For Rb2BrF (P4/mbm), the transverse strain should reach 0.07 %, give or take 0.01 %. The setting varied is the strain along [100] under uniaxial stress, and each run uses MACE-MPA-0 in MACE. Runs are available only at the following settings: -1, -0.5, +0.5 and +1 %.

At -0.5 %, the starting point, the result is 0.04 %.

So far the result is too low. It is known that a crystal that is stretched in one direction usually shrinks across it, which points the search toward -1 %. That run gives 0.07 %. The result lies within the tolerance, and the search is finished.